To determine at which pressure the lattice parameter c of TiCu (P4/nmm) comes to 5.753 Å (within 0.009 Å), we performed a series of PBE calculations with GPAW. Runs can be carried out only at 0, 4, 8 and 16 GPa, with no intermediate settings.

We began at 0 GPa, which yields 5.928 Å.

So far the value is too high. It is known that pressure usually shortens the lattice parameters, and the search therefore continues with 8 GPa, for which we obtain 5.829 Å.

According to a linear estimate from the last two runs, the target is reached at about 14.1 GPa. At 16 GPa, the closest available setting, we find 5.750 Å.

With this result inside the tolerance, the search stops, having taken three runs in total.